Calculations with SevenNet-l3i5 in SevenNet were used to find the strain along [010] under uniaxial stress that brings the uniaxial stress of Al2GaInN4 (Cm) to −2.83 GPa within 0.60 GPa. Within this data set, the setting takes the values -2.4, -1.2, +1.2 and +2.4 % only.

A first run was made at +2.4 %. It gives 5.37 GPa. The result is too high. The side of the next step is fixed by the fact that more stretching needs more tensile stress, and the run at +1.2 % gave 2.75 GPa. From a straight line through the previous two runs, the target is expected at about −1.4 %. The next run was therefore made at −1.2 % and gives −2.89 GPa. The deviation from the target of −2.83 GPa is within the tolerance, and the search ends after three runs.